## Finding the biaxial strain in the (0001) plane that gives HfSeS (P3m1) the wanted band gap

Using PBE+D3(BJ) in the unnamed code, I search for the biaxial strain in the (0001) plane at which the band gap of HfSeS (P3m1) equals 0.779 eV, within 0.020 eV. For this question, I am limited to -1.5, 0, +1.5 and +3 %.

The first run, at 0 %, gives 0.540 eV.

That is too low, and a single run does not tell me which way to go, so I make a second run at +1.5 %. It gives 0.712 eV.

The change was in the right direction, though not large enough. A run further on, at +3 %, yields 0.774 eV.

That is close enough to the target of 0.779 eV, and I stop after three runs.